Candidates from a set of 11 tin-doped crystals are calculated in turn, with HSE06 in the unnamed plane-wave code, until one has a maximum gap near the Fermi level within 0.20 eV of 1.75 eV. The distance to the site's neighbours of each candidate is known from earlier calculations and is listed below.

| candidate | crystal structure | defect | mean distance to neighbours (Å) |
|---|---|---|---|
| Ga4CdSb4Se | R3m | Sn-doped, cell of 30 atoms | 2.64 |
| Sr3SiO | Imma | Sn-doped, cell of 40 atoms | 3.62 |
| SiO2 | P3_221 | Sn-doped, cell of 27 atoms | 1.91 |
| Hf2CN4 | P-3m1 | Sn-doped, cell of 28 atoms | 2.06 |
| SrCaSb | I4/mmm | Sn-doped, cell of 30 atoms | 3.40 |
| MgB4 | Pnma | Sn-doped, cell of 40 atoms | 2.29 |
| SiB3 | Imma | Sn-doped, cell of 32 atoms | 2.17 |
| LiRuBi2O6 | P2_1/c | Sn-doped, cell of 40 atoms | 2.35 |
| ZnSiN2 | Pna2_1 | Sn-doped, cell of 32 atoms | 2.01 |
| Zn2AlCuTe4 | I-42m | Sn-doped, cell of 40 atoms | 2.90 |
| Sc2Ge2O7 | C2/m | Sn-doped, cell of 33 atoms | 1.93 |

For tin-doped crystals, earlier results indicate that the maximum gap near the Fermi level is mostly smaller where the distance to the site's neighbours is larger. This serves as a guide. Starting with Sn-doped Zn2AlCuTe4, the result is 0.81 eV. This is too low, so a crystal with a smaller distance to the site's neighbours is next: Sn-doped Ga4CdSb4Se, with 2.64 Å. It gives 0.36 eV. The rule of thumb fails for Sn-doped Ga4CdSb4Se, whose result moved away from the target. The distance to the site's neighbours is therefore only a partial guide, and the search continues. Since the value is too low, the search moves to a smaller distance to the site's neighbours. Sn-doped MgB4, with 2.29 Å, gives 0.26 eV. Sn-doped MgB4 does not follow the expected trend, since its result lies further from the target. The distance to the site's neighbours is not the only influence. The search is continued. A value below the target calls for a smaller distance to the site's neighbours. The choice is Sn-doped SiO2, whose distance to the site's neighbours is 1.91 Å, and its result is 6.16 eV. A straight line through the last two results puts the target at a distance to the site's neighbours of about 2.19 Å. Of the remaining candidates, Sn-doped SiB3 is nearest, with 2.17 Å. It gives 1.67 eV. The target was 1.75 eV. This crystal meets it within the tolerance, so the search stops here.